The aim is to identify the biaxial strain in the (0001) plane for which the maximum zone-centre phonon frequency without LO shift of ScAlO3 (R3c) equals 714 cm⁻¹ to within 3 cm⁻¹. This is addressed by calculations with SevenNet at the SevenNet-0 level. Only the settings -1.5, 0, +1.5 and +3 % could be sampled in the runs.

At 0 %, a value of 693 cm⁻¹ is obtained. The result falls short of the target. The direction of change cannot be inferred from one run alone, so a second run is made at -1.5 %. It gives 712 cm⁻¹. This is within the tolerance of the target, 714 cm⁻¹, and the search was ended after two runs.